The minimum direct gap of CaO (rock salt) should reach 3.86 eV, within 0.01 eV. The shear strain between [110] and [001] needed for this is found from PBEsol calculations in Quantum ESPRESSO 7.5. Calculations are available only at the following settings: 0, +1.5, +3 and +4.5 %.

At 0 %, the first run yields 3.92 eV.

A value that is too high at an extreme setting leaves one direction open. The search moves to +1.5 %, which gives 3.89 eV.

A linear estimate from the last two runs points to about +3.0 %. The closest setting available is +3 %, which gives 3.86 eV.

This meets the target of 3.86 eV: +3 % gives 3.86 eV, after three runs.